## Target effective electron mass within crystals that contain indium

Goal: find which of 12 crystals that contain indium has an effective electron mass of 0.316 mₑ, within 0.020 mₑ. We calculate the effective electron mass one candidate at a time with LAK in VASP.

Earlier calculations give the band gap for all candidates, collected in this table.

```
candidate	band gap (eV)
AlInB2O6 (R-3)	4.906
InP (zinc blende)	1.345
YSc2InN4 (P2/m)	1.437
ScInO3 (R3m)	2.867
Sc2Ga2InN5 (R-3m)	2.259
Al2Ga3InN6 (P31m)	2.794
InP (wurtzite)	1.383
AlGa2InSb4 (Pmm2)	0.319
Al2InSb3 (P3m1)	0.990
Ga3InP4 (P-43m)	1.873
ScZnInO4 (R3m)	2.380
ScInO3 (R3c)	3.543
```

The choice is guided by earlier results for crystals that contain indium, where a larger band gap mostly came with a larger effective electron mass.

1. Run 1 is AlInB2O6, and the effective electron mass comes out as 0.612 mₑ.
2. Too high, so we chose ScInO3 (R3m), with a smaller band gap of 2.867 eV. It gives 0.316 mₑ.

This is the crystal we were looking for, found after two runs.